**Searching among crystals of space group Cm for a target longitudinal speed of sound**

Calculations with PBEsol in the unnamed code are used, one candidate at a time, to find which of 14 crystals of space group Cm has a longitudinal speed of sound of 4.593 km/s to within 0.200 km/s. Listed below is the mean atomic mass of each candidate, which is already known.

| candidate | mean atomic mass (u) |
|---|---|
| Ge7Sn | 78 |
| Y2ScBN4 | 36 |
| Sc3AlBN5 | 24 |
| Cu2HgSnTeSeS2 | 90 |
| AgSi2P3 | 43 |
| CdAg2PbTeS3 | 95 |
| Ga3SbAsP | 73 |
| Ge2SnTe2Se | 100 |
| Al4SbAsP2 | 46 |
| Al6SbAs4P | 51 |
| TiW2CN2 | 76 |
| Al3Ga5As4P4 | 53 |
| ScAl2InO6 | 31 |
| B6PN5 | 14 |

Within crystals of space group Cm, earlier results show that the longitudinal speed of sound is mostly lower where the mean atomic mass is higher. This tendency guides the selection.

With B6PN5 as the first candidate, the result is 14.455 km/s. With the value too high, Ge2SnTe2Se follows, having a higher mean atomic mass of 100 u. It gives 3.521 km/s. Drawing a straight line through the last two results places the target near a mean atomic mass of 92 u. The closest remaining candidate is Cu2HgSnTeSeS2, with 90 u, which yields 3.829 km/s. The last two results, joined by a straight line, point to a mean atomic mass of about 65 u. With 73 u, Ga3SbAsP comes closest of the remaining candidates. Its result is 4.862 km/s. The result is too high, so the next candidate should have a higher mean atomic mass: TiW2CN2, at 76 u, which gives 7.585 km/s. The result for TiW2CN2 moved away from the target, against the rule of thumb, so mean atomic mass is not all that counts. The search continues. Since the value is too high, a crystal with a higher mean atomic mass is chosen next. This is Ge7Sn, with 78 u, and it gives 4.662 km/s. Since the result is close enough to the target of 4.593 km/s, this is the crystal sought, found after six runs.